**Screening of crystals with the Heusler structure for a target density of states near the Fermi level**

Which of 11 crystals with the Heusler structure has a density of states near the Fermi level of 0.52 states/eV per atom within 0.02 states/eV per atom? Candidates are calculated one after the other with TPSS in VASP 6.6.1. Values of volume per atom for each candidate, from earlier calculations, are listed below.

```
candidate	volume per atom (Å³)
NiAu2Sn	16.8
MnRh2Sn	15.2
VBeFe2	10.1
MnGaPd2	14.5
ZrInCu2	16.2
AlGaRu2	13.5
HfVFe2	13.4
MnAg2Sn	18.1
MnGaPt2	14.7
MnGaNi2	11.8
MnGaCo2	11.3
```

Among crystals with the Heusler structure, a larger volume per atom has mostly been found together with a lower density of states near the Fermi level in earlier results. This trend is used to select candidates. Starting with ZrInCu2, the result is 0.33 states/eV per atom. The result falls short of the target. The next candidate has a smaller volume per atom: AlGaRu2 (13.5 Å³), which gives 0.84 states/eV per atom. The linear estimate is a volume per atom of about 15.2 Å³. Among the candidates not yet calculated, MnRh2Sn is closest with 15.2 Å³. It gives 0.43 states/eV per atom. From a straight line through the two most recent results, the target lies at a volume per atom of about 14.8 Å³. The next run is therefore MnGaPt2 (volume per atom 14.7 Å³), giving 0.50 states/eV per atom. The result matches the target, which identifies this crystal as the one sought and ends the search.